Let me now determine at which biaxial strain in the (001) plane the density of SrZn2Ge2 (I4/mmm) equals 5.663 g/cm³ to within 0.010 g/cm³. I calculate it with SevenNet-0, running SevenNet 0.13.0. For this question I work with the settings -2, -1, 0, +1 and +2 % only, because those are the ones at which a run can be done.

At +2 % I obtain 5.637 g/cm³.

So far the result is too low, and I know that stretching a crystal usually lowers its density. That points me to 0 %. It gives 5.730 g/cm³.

The linear estimate from the last two runs is about +1.4 %. The nearest setting I can use is +1 %, and there I obtain 5.685 g/cm³.

Between +1 % and +2 % there is no further setting to try, and the target 5.663 g/cm³ lies between their results. Neither result is within the tolerance. I take +1 % as the closest, giving 5.685 g/cm³, and estimate by a straight line that +1.5 % would hit the target.